### A search over the pressure for a desired lattice parameter a in AuBiCl4 (Cmmm)

Calculations with SevenNet-0+D3(BJ) in SevenNet 0.13.0 are used to find the pressure at which the lattice parameter a of AuBiCl4 (Cmmm) matches 8.5137 Å, with a tolerance of 0.0200 Å. Runs were possible at 0, 1.5, 3 and 6 GPa only, and the discussion below is confined to these settings.

Beginning at 6 GPa, the first run returns 8.3283 Å. At 3 GPa, the calculation gives 8.5134 Å. This setting was selected because the preceding value was too low and because pressure usually shortens the lattice parameters. This lies within the tolerance, and the search therefore ends after two runs.